The question is at which pressure the lattice parameter a of NbN (WC type) reaches 2.962 Å, within 0.001 Å. I answered it with PET-OMat-S calculations in UPET. Only 0, 1.5, 3 and 4.5 GPa are available as settings for the runs, so intermediate values can't be checked directly.

The first run, at 0 GPa, gives 2.977 Å. The current value is too high, and pressure usually shortens the lattice parameters. That makes 3 GPa the sensible next step. It gave 2.967 Å.

A straight line through the last two runs hits the target at about 4.5 GPa. The nearest setting available is 4.5 GPa, which gives 2.962 Å. Good enough, as it's inside the tolerance, and the search ends there.

All of the runs mentioned so far are collected here, oldest first:

| pressure (GPa) | a (Å) |
|---|---|
| 0 | 2.977 |
| 3 | 2.967 |
| 4.5 | 2.962 |